Tuning the minimum direct gap of MgTe (zinc blende) by shear strain between [001] and [110]

The aim is to find the shear strain between [001] and [110] at which MgTe (zinc blende) has a minimum direct gap of 2.03 eV, within 0.01 eV. Method: LDA in the unnamed plane-wave code. The structures used here are r2SCAN relaxations. The available settings are 0, +2.25, +4.5 and +6.75 %, and no others can be run.

A run at 0 % yields 2.18 eV.

Starting at the extreme setting left a value that is too high. Every remaining setting lies on one side. The next run uses +2.25 % and gives 2.11 eV.

A straight line through the last two runs reaches the target at about +4.8 %. The nearest available setting is +4.5 %, which gives 2.03 eV.

That result is close enough to 2.03 eV. The search stops after three runs.

The table gives every run from this text in the order it was made.

| strain (%) | minimum direct gap (eV) |
|---|---|
| 0 | 2.18 |
| 2.25 | 2.11 |
| 4.5 | 2.03 |